A search among crystals of space group P2_1/c that contain oxygen for a chosen transverse speed of sound

Among 9 crystals of space group P2_1/c that contain oxygen, which one has a transverse speed of sound of 4.576 km/s to within 0.060 km/s? We calculate the transverse speed of sound with rigid-ion Morse in LAMMPS, taking one candidate at a time.

We begin from the mean nearest-neighbour distance of the candidates, taken from earlier calculations and given in the table that follows.

| candidate | mean nearest-neighbour distance (Å) |
|---|---|
| Zn2SiSnO6 | 1.8894 |
| ZrO2 | 2.1099 |
| ZrSnO4 | 2.0744 |
| MgSc2GeO6 | 1.9337 |
| Ca2GeO4 | 1.8832 |
| Ca2SiO4 | 1.8060 |
| GeSnO4 | 1.9097 |
| Sc2ZnSiO6 | 1.8915 |
| BaZrAl2O6 | 1.8392 |

To guide the choice, we rely on earlier results for crystals of space group P2_1/c that contain oxygen: in these, a larger mean nearest-neighbour distance is mostly found together with a higher transverse speed of sound.

The search opens with Zn2SiSnO6, which gives 3.931 km/s.

Since the value is too low, we choose MgSc2GeO6, which has a larger mean nearest-neighbour distance of 1.9337 Å. The calculation yields 4.508 km/s.

Too low. Following the rule of thumb, we move to a larger mean nearest-neighbour distance and calculate ZrSnO4 (2.0744 Å), which gives 4.545 km/s.

This is close enough to the target of 4.576 km/s, so this is the crystal we set out to find.